## Screening films with (001) faces that contain fluorine by ionisation energy

There are 11 candidates, all films with (001) faces that contain fluorine. The goal is an ionisation energy of 5.71 eV, with a tolerance of 0.10 eV. Calculations use PBEsol in GPAW, one crystal at a time. The table lists the mean nearest-neighbour distance for each candidate. The values come from earlier calculations.

| candidate | crystal structure | film | mean nearest-neighbour distance (Å) |
|---|---|---|---|
| CaZnF4(001) | I4_1/a | 11.0 Å | 1.98 |
| NaAsBrF5(001) | – | 8 Å, Br at the surface | 1.91 |
| Ba2Cl3F(001) | – | 9 Å, F at the surface | 2.86 |
| NaAsClF5(001) | – | 8 Å, Cl at the surface | 1.89 |
| RbF(001) | rock salt | 11.2 Å | 2.77 |
| MgF2(001) | rutile | 7.6 Å | 1.92 |
| NaAsF6(001) | – | 8 Å, F at the surface | 1.82 |
| PbF2(001) | Pnma | 7.6 Å | 2.34 |
| NaF(001) | rock salt | 13.9 Å | 2.31 |
| NaBF4(001) | Cmcm | 13.7 Å | 1.56 |
| SiGe2F(001) | – | 10 Å, H-capped, F at the surface | 2.05 |

For films with (001) faces that contain fluorine, mean nearest-neighbour distance and ionisation energy tend to move in opposite directions. Earlier results show a larger mean nearest-neighbour distance mostly paired with a lower ionisation energy. This steers the choice.

The search starts with PbF2(001). The result is 6.44 eV. The result is too high. Next is RbF(001), with a larger mean nearest-neighbour distance (2.77 Å). It gives 5.74 eV. This crystal fits the requirement. No further candidates are needed.